Calculations with r2SCAN+rVV10 in VASP are run on one candidate at a time to find which of 8 crystals that contain gallium has a minimum direct gap of 1.204 eV, within 0.030 eV. The crystal structures used here had already been relaxed with PBE+D3(BJ) before these calculations were run. The following table lists the candidates together with their mean atomic masses, which were available beforehand.

| candidate | structure | mean atomic mass (u) |
|---|---|---|
| Ga3InTe2Se2 | P3m1 | 92 |
| GaInSe2 | Cm | 86 |
| Ga2TeSe | Cm | 87 |
| GaSe | R3m | 74 |
| Ga2TeSe | P-6m2 | 87 |
| TaGaSe2S2 | Pm | 79 |
| Ga8TeSe7 | P3m1 | 77 |
| AlGa2B3N6 | P-6 | 24 |

Among crystals that contain gallium, earlier results indicate that a higher mean atomic mass mostly goes with a smaller minimum direct gap, so the search was steered by the mean atomic mass of each candidate.

A first calculation, for TaGaSe2S2, returns 0.260 eV. That result is too low, so the next candidate is a crystal with a lower mean atomic mass: GaSe, whose mean atomic mass is 74 u. It gives 1.204 eV. That result matches the target of 1.204 eV, so this crystal is the one that was sought.